The aim is to find the biaxial strain in the (0001) plane at which NbN (NiAs type) has a minimum optical phonon frequency of 111.63 cm⁻¹, within 0.80 cm⁻¹. Each run is a SevenNet-0 calculation in SevenNet. Runs can only be done at -1, 0, +1 and +2 %.

Starting at -1 %, the calculation gives 113.99 cm⁻¹.

An end setting was tried first, and the value it gave lies above the target. The remaining candidates are therefore all on one side. +1 % is next and yields 109.75 cm⁻¹.

A straight line through the last two runs reaches the target at about +0.1 %. The nearest available setting is 0 %, which gives 111.87 cm⁻¹.

That lies within the tolerance around the target of 111.63 cm⁻¹. The search stops here.